Determination of the shear strain between [110] and [001] that sets the band gap of BaZrO3 (cubic perovskite)

This section determines the shear strain between [110] and [001] for which BaZrO3 (cubic perovskite) has a band gap of 3.176 eV, with a tolerance of 0.010 eV. The calculations were done with the unnamed plane-wave code at the PBEsol level. Permitted settings for the runs: 0, +1.5, +3 and +4.5 %.

A first calculation at +1.5 % yields 3.107 eV. The result falls short of the target. A second run at +4.5 %, needed to establish the direction, yields 2.958 eV. A straight line through the last two points meets the target at about +0.1 %, so the next run is at 0 %, the nearest available setting. It gives 3.174 eV. The result is within the tolerance, so no further runs are needed. Total: three runs.